**Among crystals that contain phosphorus, one crystal with the wanted maximum zone-centre phonon frequency without LO shift**

Calculations with SevenNet-l3i5 in SevenNet are made for one candidate after another, to find which of 11 crystals that contain phosphorus has a maximum zone-centre phonon frequency without LO shift of 347 cm⁻¹ within 6 cm⁻¹. Earlier calculations give the mean nearest-neighbour distance of each candidate, listed below.

| candidate | structure | mean nearest-neighbour distance (Å) |
|---|---|---|
| Al6Sb3As2P | P31m | 2.5060 |
| Ga4AsP3 | Amm2 | 2.3916 |
| CoReP | Pnma | 2.2341 |
| CaCdGeP2 | P6_3mc | 2.6148 |
| Ga2Sb2P3Cl3 | Pmm2 | 2.4231 |
| In2AsP | R3m | 2.6056 |
| In3AuAs3P | Amm2 | 2.5559 |
| Mo4P2C | P-62m | 2.2259 |
| Co2AsP | Pmn2_1 | 2.2709 |
| Al2BiP | R-3m | 2.6768 |
| In4AsP3 | Amm2 | 2.5905 |

The choice is guided by earlier results for crystals that contain phosphorus: in these, a larger mean nearest-neighbour distance mostly accompanies a lower maximum zone-centre phonon frequency without LO shift.

The first candidate is CaCdGeP2, whose maximum zone-centre phonon frequency without LO shift comes out as 266 cm⁻¹. The value lies below the target. The next candidate has a smaller mean nearest-neighbour distance: Ga4AsP3, at 2.3916 Å, which gives 340 cm⁻¹. The result falls short of the target, so the search turns to a smaller mean nearest-neighbour distance. With Co2AsP, whose mean nearest-neighbour distance is 2.2709 Å, the value is 346 cm⁻¹. The crystal therefore meets the requirement, and the search stops after three runs.